Finding a crystal with a wanted substitution energy among sulfur-doped crystals that contain selenium

The task is to pick from 11 sulfur-doped crystals that contain selenium the one whose substitution energy is -0.174 eV, to within 0.020 eV. Each candidate in turn is calculated with r2SCAN+D3(BJ), using VASP. The table below shows the distance to the site's neighbours of each candidate, as found in earlier calculations.

| candidate | crystal structure | defect | mean distance to neighbours (Å) |
|---|---|---|---|
| W3MoSe8 | P-6m2 | S-doped, cell of 36 atoms | 2.4070 |
| SnSe2 | CdI2 type | S-doped, cell of 27 atoms | 2.6016 |
| Bi3Se4 | R-3m | S-doped, cell of 28 atoms | 3.0191 |
| BiSeI | Pnma | S-doped, cell of 24 atoms | 2.7863 |
| NbSe2 | P6_3/mmc | S-doped, cell of 24 atoms | 2.4438 |
| MoSe2 | R3m | S-doped, cell of 36 atoms | 2.4033 |
| Sb4Te5Se | R3m | S-doped, cell of 40 atoms | 2.7047 |
| HfTaSe4 | P-3m1 | S-doped, cell of 24 atoms | 2.5121 |
| BiSe | P-3m1 | S-doped, cell of 36 atoms | 2.7642 |
| TiSe2 | CdI2 type | S-doped, cell of 27 atoms | 2.4140 |
| ZrHf3Se8 | P2/m | S-doped, cell of 24 atoms | 2.5370 |

Earlier results for sulfur-doped crystals that contain selenium link the two properties: a larger distance to the site's neighbours usually means a higher substitution energy. We use this to choose.

We start with S-doped W3MoSe8, which gives -0.529 eV. The value is too low. Next comes S-doped HfTaSe4, whose distance to the site's neighbours is larger, at 2.5121 Å. It gives -0.564 eV. The rule of thumb failed for S-doped HfTaSe4. Its result is further from the target, so distance to the site's neighbours is not the whole story. The search continues. Since the value is too low, the next candidate has a larger distance to the site's neighbours. That is S-doped SnSe2, with 2.6016 Å. Its result is -0.173 eV. So this crystal is the one. The search took three runs.